For LiHfTiBiO6 (F-43m) we ask which pressure gives a minimum direct gap of 1.910 eV within 0.010 eV. The answer comes from a series of r2SCAN calculations carried out in VASP 6.6.1. Only 0, 3, 6, 9 and 12 GPa can be chosen as settings for a run.

The starting run at 0 GPa comes out at 1.789 eV. With the first run at one end of the range giving too low a value, the search can only continue toward the other end. The next step is 3 GPa, which yields 1.850 eV. A straight line through the last two runs reaches the target at about 6.0 GPa. The nearest setting available is 6 GPa, and it gives 1.907 eV. With this, we are within the tolerance of the target, and no further runs are needed.